Formation energy across crystals of space group Fdd2: a screening study

Using SevenNet-l3i5 in SevenNet, candidates from 8 crystals of space group Fdd2 are calculated one after another to find a formation energy of -1.9683 eV/atom, within 0.0500 eV/atom. Already known for all candidates, the mean atomic mass is listed below.

```
candidate	mean atomic mass (u)
VGeSn	80.76
Au2O3	88.39
NbWCN	75.69
VSiGe	50.55
Au2S3	98.02
PtF4	54.21
ZrSiN2F2	30.89
Au2Se3	126.17
```

For crystals of space group Fdd2, earlier results point to a link: a higher mean atomic mass usually comes with a higher formation energy. The search uses this as a guide.

A first calculation, for VSiGe, yields a formation energy of -0.2977 eV/atom. The value lies above the target, so the search turns to a lower mean atomic mass and takes ZrSiN2F2, at 30.89 u. This gives -1.9546 eV/atom. With this result, the crystal sought has been found.